This entry searches 13 films with (10-10) faces for an ionisation energy of 6.6 eV, within 0.1 eV. Each candidate is calculated in turn with PBE in GPAW 26.7.0. The band gaps of the candidates come from earlier calculations. They are as follows.

| candidate | crystal structure | film | band gap (eV) |
|---|---|---|---|
| B6As2PN3(10-10) | P31m | 13.4 Å | 0.27 |
| MgCd2Se3(10-10) | P6_3mc | 7.5 Å | 1.61 |
| AlAuO2(10-10) | P6_3/mmc | 5.1 Å | 0.34 |
| CdTe(10-10) | wurtzite | 12.1 Å | 1.21 |
| LiMgP(10-10) | P-62m | 5.7 Å | 0.40 |
| MgTe(10-10) | P6_3mc | 12.0 Å | 1.92 |
| CsInI2(10-10) | P-3m1 | 4.5 Å | 2.29 |
| ZnS(10-10) | P6_3mc | 7.8 Å | 0.93 |
| LiI(10-10) | wurtzite | 15.8 Å | 4.37 |
| Si5SnC6(10-10) | P31m | 9.5 Å | 1.72 |
| Mg3Cd3Te2SeS3(10-10) | P31m | 13.0 Å | 1.77 |
| BeTe(10-10) | wurtzite | 13.8 Å | 2.01 |
| AlN(10-10) | P6_3/mmc | 11.5 Å | 1.76 |

Among films with (10-10) faces, those with a larger band gap mostly have a higher ionisation energy. The search uses this as a guide.

1. AlN(10-10) is calculated first. It gives 4.7 eV.
2. The value falls short. Moving to a larger band gap, the next candidate is LiI(10-10) (4.37 eV). It gives 6.6 eV.

This crystal is the match. The search took two runs.